**Setting the mean nearest-neighbour distance of SiGe5N8 (F-43m) by varying the biaxial strain in the (001) plane**

We ask at which biaxial strain in the (001) plane the mean nearest-neighbour distance of SiGe5N8 (F-43m) reaches 1.8874 Å, within 0.0020 Å. We answer this with PET-OMat-S calculations in UPET. Calculations are available only at -3, -2, -1 and 0 %.

We start at 0 %. This gives 1.8979 Å.

The current result is too high. It is known that stretching a crystal usually moves its atoms apart. This points to −1 %, which yields 1.8875 Å.

With this result inside the tolerance, the search stops.